## Selecting one of the crystals of the WC type that contain aluminium by its Fermi velocity

This search goes through 8 crystals of the WC type that contain aluminium to find a Fermi velocity of 12.223 ×10⁵ m/s within 0.300 ×10⁵ m/s. The calculations use r2SCAN in VASP 6.6.1, one candidate at a time.

The mean atomic mass is available for all candidates and appears in the following table.

| candidate | mean atomic mass (u) |
|---|---|
| AlP | 29.0 |
| NbAl | 59.9 |
| AlNi | 42.8 |
| BeAl | 18.0 |
| AlW | 105.4 |
| AlCu | 45.3 |
| TaAl | 104.0 |
| HfAl | 102.7 |

Earlier results are available for crystals of the WC type that contain aluminium. They show that the Fermi velocity mostly falls as the mean atomic mass rises, so a higher mean atomic mass points to a lower Fermi velocity. This guides the selection.

The first candidate is HfAl, with a Fermi velocity of 4.097 ×10⁵ m/s. This result is too low, so the next candidate should have a lower mean atomic mass. It is BeAl, with a mean atomic mass of 18.0 u, and gives 12.369 ×10⁵ m/s. The result agrees with the target of 12.223 ×10⁵ m/s within the tolerance. This crystal is the one looked for.